The density of GeC (P6_3mc) as a function of strain along [0001] under uniaxial stress: locating a target value

This protocol describes a search for the strain along [0001] under uniaxial stress at which the density of GeC (P6_3mc) equals 5.793 g/cm³ within 0.010 g/cm³. All runs use GFN1-xTB in tblite. In this protocol, the allowed settings are fixed to -4.5, -3, -1.5 and 0 %. Intermediate settings cannot be run.

At 0 %, the first calculation gives 5.656 g/cm³.
Known from physics: stretching a crystal usually lowers its density. With the current value too low, the search moves to −1.5 % and obtains 5.713 g/cm³.
The last two runs, joined by a straight line, point to roughly −3.6 %. At −3 %, the nearest setting available, the result is 5.770 g/cm³.
The last step went the right way but not far enough. We go further, to −4.5 %, and obtain 5.827 g/cm³.
Result of the search: no setting found. Neighbouring settings −4.5 % and −3 % give values on either side of the target of 5.793 g/cm³, and both are outside the tolerance. Closest setting: −3 %, at 5.770 g/cm³. Linear estimate for the target: about −3.6 %.